## Finding the right biaxial strain in the (0001) plane for a chosen mean nearest-neighbour distance in ZnHgSeS (R3m)

We look for the biaxial strain in the (0001) plane that gives ZnHgSeS (R3m) a mean nearest-neighbour distance of 2.4498 Å, within 0.0009 Å. Each run is a Stillinger-Weber calculation in LAMMPS. Runs were possible at a fixed set of settings only. These were -1, 0, +1 and +2 %.

The first run is at +1 %. It gives 2.4556 Å. The search tries -1 % next and gets 2.4444 Å. The reason for this choice is simple. The value was too high, and stretching a crystal usually moves its atoms apart.

A linear estimate puts the target at roughly 0.0 %. We try 0 %, the nearest setting, and get 2.4500 Å. That is within the tolerance, and the search ends.